Among 13 crystals of space group Imm2, we look for one with a minimum direct gap of 5.6 eV within 0.2 eV, calculating the minimum direct gap with GLLB-SC in GPAW for one candidate at a time. Before these calculations, the crystal structures are relaxed with r2SCAN.

Each candidate comes with a known mean atomic mass, collected in the table below.

```
candidate,mean atomic mass (u)
Si2Ge3Sn,65.5
MgCdHgTe3,120.0
Ga2BP3,40.5
BaSi6N8,27.9
ZnCdHgTe3,126.9
Al2Ga3As5,63.8
Si5Sn,43.2
Hg2PbTe2Se,157.1
Ga3Sb2P,80.6
HfSi2SnO8,40.1
Zn2BeSeS2,47.1
BaGe6N8,45.7
Si3Ge3N8,29.6
```

Earlier results establish a rule that holds for crystals of space group Imm2: as the mean atomic mass rises, the minimum direct gap mostly falls. This rule steers the search. We calculate BaSi6N8 first and obtain 6.0 eV. To bring the result down, we take a crystal with a higher mean atomic mass, namely HfSi2SnO8 at 40.1 u. Its result is 5.6 eV. The value lies within the tolerance, so this is the crystal in question and no further candidates need checking.